The aim is to find the biaxial strain in the (010) plane that brings the strain normal to the plane of Ag5PS4Cl2 (Amm2) to −0.64 % within 0.10 %. We calculate this with PBE in VASP. We compute this quantity only at -1.6, -0.8, +0.8 and +1.6 %.

Starting at +1.6 %, we obtain a value of −1.38 %. The value so far is too low. Since a crystal that is stretched in a plane usually gets thinner across it, the next run uses −0.8 %, which gives 0.72 %. A straight line through the last two runs reaches the target at about +0.75 %. The nearest available setting, +0.8 %, gives −0.69 %. This run satisfies the tolerance and completes the search.